# A search by minimum optical phonon frequency among crystals of space group I-4m2 that contain sulfur

Calculations with PET-MAD-S 1.6 in UPET 0.3.1, one candidate at a time, should find which of 9 crystals of space group I-4m2 that contain sulfur has a minimum optical phonon frequency of 66 cm⁻¹ within 2 cm⁻¹.

The table below lists the bulk modulus of every candidate, taken from earlier calculations.

| candidate | bulk modulus (GPa) |
|---|---|
| MgZn4S5 | 72.0 |
| Ga2CuPS2 | 76.8 |
| Be5TeS4 | 87.5 |
| Ga2CuSbS2 | 65.0 |
| In2CuAsS2 | 64.3 |
| MgHg4S5 | 54.9 |
| Ga2CuAsS2 | 71.5 |
| Zn4HgS5 | 70.8 |
| Zn5TeSe2S2 | 62.9 |

To choose among the candidates, the search uses what earlier results show for crystals of space group I-4m2 that contain sulfur, namely that a higher bulk modulus mostly comes with a higher minimum optical phonon frequency. The search starts with Ga2CuPS2, whose minimum optical phonon frequency comes out as 77 cm⁻¹. This is too high, so the next candidate has a lower bulk modulus: MgZn4S5, with 72.0 GPa. It gives 65 cm⁻¹. The crystal thus fulfils the condition, and the search ends after two runs.